Finding the strain along [001] under uniaxial stress at which WGe2 (I4/mmm) attains a chosen uniaxial stress

I sought the strain along [001] under uniaxial stress at which the uniaxial stress of WGe2 (I4/mmm) reaches -2.52 GPa within 0.50 GPa, using MACE-MPA-0 calculations in MACE. Calculations can be carried out only at the following settings: -1.5, -0.75, +0.75 and +1.5 %.

The first run, at +1.5 %, gave 4.10 GPa.

Given that more stretching needs more tensile stress, and that the value so far was too high, the appropriate next setting was -0.75 %. At this setting I found -2.40 GPa. This lies within the tolerance around the target of -2.52 GPa, so I ended the search after two runs.